# Crystals that contain strontium screened for a target longitudinal speed of sound

The goal is a longitudinal speed of sound of 3.427 km/s, within 0.060 km/s, and the candidates are 11 crystals that contain strontium. Calculations with PET-OMAD-S in UPET are done for one candidate at a time.

Previous calculations provide the volume per atom for all candidates, summarised here.

```
candidate             volume per atom (Å³)
SrZn2Cu3 (P6/mmm)                   16.269
Sr3SnTe4 (Pm-3m)                    34.806
SrPd2Si2 (I4/mmm)                   18.063
Sr2CaBiN (P4/mmm)                   26.037
NaSrP (half-Heusler)                28.439
Ba2SrAl3Si3H3 (R3)                  19.721
SrAl2Bi2 (P6_3/mmc)                 31.475
SrPb2 (CdI2 type)                   33.796
BaSr3Te4 (Pm-3m)                    37.623
Sr2FeH6 (Fm-3m)                     10.967
BaSrBrN (P2/m)                      26.370
```

For crystals that contain strontium, earlier results indicate that the longitudinal speed of sound is mostly lower where the volume per atom is larger. The choice of candidates follows this trend. The search begins with Sr2FeH6. Its longitudinal speed of sound is 4.775 km/s. That is too high. A candidate with a larger volume per atom is needed, so Sr2CaBiN (26.037 Å³) comes next and gives 4.231 km/s. This is too high, so the next candidate has a larger volume per atom: Sr3SnTe4, whose volume per atom is 34.806 Å³. It gives 3.492 km/s. Since the value is too high, the next choice is BaSr3Te4, with a larger volume per atom of 37.623 Å³. The result is 3.450 km/s. That value is close enough to 3.427 km/s, so this crystal is the one sought, found after four runs.